The question was which of 11 crystals of space group P-6m2 would give a maximum zone-centre phonon frequency without LO shift of 843.7 cm⁻¹, with a tolerance of 20.0 cm⁻¹. Candidates were calculated one after the other with PET-OMat-S in UPET. The mean nearest-neighbour distance of each candidate was already known from earlier calculations and is listed below.

| candidate | mean nearest-neighbour distance (Å) |
|---|---|
| MgZrCu2O4 | 2.069 |
| DyFePt4 | 2.722 |
| NiAg3 | 2.735 |
| Al6CuIr | 2.518 |
| Be3InAs2P | 2.321 |
| Ni2Pd2SiGe | 2.468 |
| ScBN2 | 1.925 |
| Ti6CrSiC4 | 2.214 |
| ScTaS2 | 2.511 |
| Ni2Ru2SiGe | 2.426 |
| LaScO3 | 2.232 |

For crystals of space group P-6m2, earlier results had shown that the mean nearest-neighbour distance and the maximum zone-centre phonon frequency without LO shift mostly moved in opposite directions, with a larger mean nearest-neighbour distance giving a lower maximum zone-centre phonon frequency without LO shift. We relied on this when choosing.

The first candidate was DyFePt4, whose maximum zone-centre phonon frequency without LO shift came out at 228.8 cm⁻¹.

Because the last result was too low, ScBN2, with a smaller mean nearest-neighbour distance of 1.925 Å, was calculated next and gave 846.1 cm⁻¹.

This was the crystal we had been looking for, and the search ended there.